Search among crystals of four elements for a given effective electron mass

The aim is to find which of 14 crystals of four elements has an effective electron mass of 0.18 mₑ, within 0.02 mₑ. The effective electron mass is calculated with PBE in GPAW, one candidate at a time.

The band gap of each candidate is known from earlier calculations:

```
candidate,structure,band gap (eV)
Li2AlBS4,I-4,3.14
ZrHfPb2O6,Amm2,2.65
ZnGaS2Cl,P2/m,0.81
Cd2SeSO8,Amm2,2.14
Li4Zn4As3P,P-43m,0.75
Na2TaNbS6,R3,0.96
GaCdS2Cl,P2/m,0.70
Na2CuBr2Cl,P3m1,1.37
Ba2HfTiO6,Fm-3m,2.39
BaZr2PbO6,Pmm2,3.35
MgCd2SnSe4,Pmm2,0.87
TiSnPb2O6,Pm,1.92
ScGa2InO6,Cm,2.22
Cs2GePbI6,P4/mmm,0.83
```

The choice is guided by earlier results for crystals of four elements: where the band gap is larger, the effective electron mass is mostly larger as well.

1. Cd2SeSO8 comes first and gives 0.41 mₑ.
2. The value is above the target. A candidate with a smaller band gap, Na2TaNbS6 at 0.96 eV, gives 0.51 mₑ.
3. The result for Na2TaNbS6 runs against the rule of thumb and away from the target, showing that more than the band gap counts. The search goes on. To lower the result, Li4Zn4As3P is chosen for its smaller band gap of 0.75 eV. It gives 0.06 mₑ.
4. Linear estimation from the last two results suggests a band gap near 0.81 eV. Among the remaining crystals, ZnGaS2Cl with 0.81 eV is closest and gives 0.19 mₑ.

With the target of 0.18 mₑ met within tolerance, this crystal ends the search. In total, four runs were made.